We look for the biaxial strain in the (0001) plane that brings the mean nearest-neighbour distance of GaAlN2 (P3m1) to 1.912 Å, allowing a tolerance of 0.001 Å. The calculations use PBEsol in VASP. Calculations are available only at -1.6, -0.8, 0, +0.8 and +1.6 %, so the answer has to be one of these settings.

Starting at +1.6 %, we find 1.923 Å. +0.8 % is the next choice: the value is too high, and stretching a crystal usually moves its atoms apart. It yields 1.917 Å.

Fitting a straight line to the last two runs puts the target at about +0.13 %. We take 0 %, as close as we can get, and find 1.912 Å. The result is therefore acceptable and no further runs are needed.